I searched for the biaxial strain in the (111) plane at which the mean nearest-neighbour distance of Ba2ZrPbO6 (Fm-3m) comes to 2.272 Å, with a tolerance of 0.002 Å, running PBEsol in Quantum ESPRESSO 7.5. Keep in mind that I can only compute at -2, -1, 0, +1 and +2 %.

At 0 % the first calculation gives 2.264 Å. At this point the value is too low. Since stretching a crystal usually moves its atoms apart, I moved to +2 %, which gave 2.273 Å. That meets the target within the tolerance, after two runs. An interpolation between the runs puts the exact value of 2.272 Å at about +1.78 %.